## Search for a chosen Debye temperature among crystals of three elements

Which of 13 crystals of three elements has a Debye temperature of 364.85 K, within 20.00 K? The Debye temperature is calculated for one candidate at a time, with PET-OMAD-S in UPET.

The mean nearest-neighbour distance of every candidate is known from earlier calculations. It is listed in the following table.

```
candidate  structure  mean nearest-neighbour distance (Å)
LiSbTe2         R-3m                                 2.99
CdPb3Se4       Pm-3m                                 3.00
ZnSiN2          P3m1                                 1.78
Ga4SbP3        P-43m                                 2.41
AlIn4Sb5        Imm2                                 2.76
NbMoSi4         C2/m                                 2.63
Al2NiCu          R3m                                 2.46
Ru3OsSi4       Im-3m                                 2.53
Ta10NbV         C2/m                                 2.77
ReMoO6          P4mm                                 1.86
CaZn3O4        Pm-3m                                 2.20
Lu2ZnS4       spinel                                 2.43
ZrTaN2         P-3m1                                 2.23
```

Among crystals of three elements, a larger mean nearest-neighbour distance mostly goes with a lower Debye temperature, according to earlier results. The search made use of this.

Ta10NbV is calculated first. Its Debye temperature comes out as 172.11 K. This falls short of the target. Ga4SbP3 is chosen next, since its mean nearest-neighbour distance of 2.41 Å is smaller. The result is 348.76 K. This crystal is the one sought. The search needed two runs in total.